This search concerns 13 crystals of four elements, of which one with an elastic constant C13 within 4.00 GPa of 124.58 GPa is to be found. Each candidate is evaluated separately in the unnamed plane-wave code with PBE.

The table below lists the formation energy of the candidates, as determined in earlier calculations.

\begin{tabular}{lr}
\hline
candidate & formation energy (eV/atom) \\
\hline
Cs2ZrBr2F4 (P4/mmm) & -2.50 \\
Li2TaPO6 (R3) & -2.29 \\
NaLiSc2Te4 (P4/mmm) & -1.03 \\
La2Si3N4O3 (P-42\_1m) & -2.06 \\
AlGaIn2As4 (P3m1) & -0.29 \\
LiLaTi2O6 (P4/mmm) & -3.00 \\
BeCd2Se2S (I-4m2) & -0.63 \\
Zn4Cd3HgSe8 (R3m) & -0.59 \\
ZnBe3Se3S (R3m) & -0.80 \\
AlBAsN (P3m1) & -0.53 \\
CsAu3AsCl (P3m1) & -0.39 \\
Pb4TeSeS2 (R3m) & -0.51 \\
LaSc2AlO6 (R3) & -3.25 \\
\hline
\end{tabular}

Among crystals of four elements, a higher formation energy has mostly been found together with a lower elastic constant C13 in earlier results, and the search is guided accordingly.

A first calculation for La2Si3N4O3 gave an elastic constant C13 of 85.90 GPa.

To bring the value up, the next pick had a lower formation energy. It was LiLaTi2O6, whose formation energy was −3.00 eV/atom, and the result was 123.42 GPa.

The target of 124.58 GPa is thereby met within the tolerance, and this crystal is identified as the one sought.